## Selection of a crystal from crystals of space group Cc for a set minimum direct gap

To identify which of 12 crystals of space group Cc had a minimum direct gap of 1.88 eV within 0.08 eV, the candidates were calculated individually with PBE in CP2K.

The following table records the mean nearest-neighbour distance of the candidates, taken from calculations made earlier.

```
candidate,mean nearest-neighbour distance (Å)
AlAuSeS,2.35
Ge2SiN4,1.80
InHgAsS3,2.45
AlCuSeS,2.33
NbSbO5,1.94
AlAgSeS,2.39
Au2PbS3,2.39
ZnSnAsP,2.47
HfAu2S3,2.35
Au2SiS3,2.22
BiPO5,1.63
Ga2PbO4,1.93
```

In earlier results for crystals of space group Cc, crystals whose mean nearest-neighbour distance was larger mostly had a smaller minimum direct gap. Candidates were chosen with this in mind.

1. For BiPO5, the first candidate, the calculated minimum direct gap was 2.07 eV.
2. The value lay above the target, so the search moved to a larger mean nearest-neighbour distance. For Ge2SiN4, with 1.80 Å, the calculation gave 2.36 eV.
3. Contrary to the rule of thumb, the calculation for Ge2SiN4 led away from the target. The mean nearest-neighbour distance was therefore not a complete guide. As the value exceeded the target, the next candidate was NbSbO5, whose mean nearest-neighbour distance was larger at 1.94 Å. The result was 1.90 eV.

The value agreed with the target of 1.88 eV, so this crystal was taken as the one sought.